Choosing the biaxial strain in the (100) plane for Mg2AlCuSe4 (I-42m) to reach a set maximum zone-centre phonon frequency without LO shift

The question here is at which biaxial strain in the (100) plane the maximum zone-centre phonon frequency without LO shift of Mg2AlCuSe4 (I-42m) reaches 340.46 cm⁻¹, within 0.20 cm⁻¹. We answer it with PBEsol calculations in the unnamed plane-wave code. The available settings for this search are -3, -1.5, 0, +1.5 and +3 %, so the answer has to be taken from these alone.

The first run, at 0 %, gives 342.92 cm⁻¹. Because the value lies above the target and the direction is not yet known, we add a run at +1.5 %. It yields 340.95 cm⁻¹. That moved in the right direction, though not far enough. Continuing to +3 % gives 340.33 cm⁻¹. That meets the target: at +3 %, the value is 340.33 cm⁻¹. For reference, interpolation between the runs gives about +2.69 % as the setting for exactly 340.46 cm⁻¹.